The question here is which of 8 crystals that contain germanium has an elastic constant C12 of 48.62 GPa, within 1.00 GPa. We calculate the elastic constant C12 one candidate at a time with PBE+D3(BJ) in GPAW.

We start from what earlier calculations tell us about the formation energy of each candidate:

```
candidate   structure  formation energy (eV/atom)
Ge2CO2          I-4m2                       -0.68
GeSeS           P-3m1                       -0.26
Ge2P2Te         P-3m1                        0.10
GeSeS          P6_3mc                       -0.25
ZnGeBr6            R3                       -0.82
Si4GeC7           P-6                        0.44
GeSnSe4         P-3m1                       -0.25
NaGe3      Cu3Au type                        0.06
```

Among crystals that contain germanium, earlier results show that a higher formation energy mostly comes with a higher elastic constant C12. This guides which candidate we try next.

1. Starting with ZnGeBr6, the elastic constant C12 is 17.65 GPa.
2. This is below the target. The next crystal is Ge2CO2, whose formation energy of -0.68 eV/atom is higher. It gives 4.92 GPa.
3. With Ge2CO2 we actually got further from the target, which the rule of thumb didn't predict. Clearly the formation energy doesn't decide everything. With the value below the target, GeSeS (P-3m1) is tried next for its higher formation energy of -0.26 eV/atom. The result is 49.39 GPa.

This result is close enough to 48.62 GPa, which makes it the crystal we were after.